How the biaxial strain in the (001) plane sets the in-plane stress of Zn3HgTe2Se2 (Pmm2)

Here we want to know what biaxial strain in the (001) plane brings the in-plane stress of Zn3HgTe2Se2 (Pmm2) to -0.641 GPa, within a tolerance of 0.060 GPa. Each step is a calculation with PBEsol using GPAW. For this question, the allowed settings are -1, -0.5, +0.5 and +1 %. A run at any other setting is not possible.

At +0.5 %, the first run comes out at 0.301 GPa. So far the value is too high. Since more stretching needs more tensile stress, the next setting should lie on the side this points to, so we try -1 %. It gives -0.645 GPa. That is within the tolerance of the target, so the search is finished.